Using PBE in VASP, we vary the biaxial strain in the (110) plane for Sc2AlN3 (I4/mmm) until its volume per atom comes to 10.50 Å³, within 0.03 Å³. We can run the calculations at -2.4, -1.2, 0, +1.2 and +2.4 %, and at no other settings.

At 0 %, the first result is 10.67 Å³.

The current result is too high. We know that stretching a crystal usually gives it more volume, so we move to −1.2 %, and the value there is 10.50 Å³. This is within the tolerance, so the search ends here.